Which of 11 crystals that contain aluminium has a band gap of 1.6 eV, within 0.1 eV? We calculate the band gap one candidate at a time with optB86b-vdW in VASP 6.6.1. We relax the crystal structures with HSE06 before these calculations.

The following table gives the mean atomic mass, known in advance, for each candidate.

```
candidate     structure  mean atomic mass (u)
AlAgTeSe     I2_12_12_1                  85.4
Zn2AlCuTe4         Aem2                  91.5
AlAgTe2           I-42d                  97.5
Al2Ag2TeSe3          C2                  79.3
Zn2AlCuTe4        I-42m                  91.5
Zn2AlCuTe4          I-4                  91.5
AlAgSe2           I-42d                  73.2
AlCu2BS4            I-4                  36.6
Zn2AlCuTe4         Ama2                  91.5
AlGaAg2O4          R-3m                  47.1
AlAgO2             R-3m                  41.7
```

For crystals that contain aluminium, earlier results link a higher mean atomic mass to a smaller band gap in most cases, and we pick candidates accordingly. For Zn2AlCuTe4 (Ama2), the first candidate, we get 0.6 eV. This is too low, so we move to a crystal with a lower mean atomic mass: AlCu2BS4, with 36.6 u. It gives 1.9 eV. A straight line through the last two results puts the target at a mean atomic mass of about 49.3 u. Of the crystals left, AlGaAg2O4 comes nearest, with 47.1 u. It gives 1.1 eV. Fitting a straight line to the last two results gives about 40.5 u for the mean atomic mass. The closest candidate left is AlAgO2 (41.7 u), which yields 1.6 eV. This crystal matches the target of 1.6 eV, and the search ends.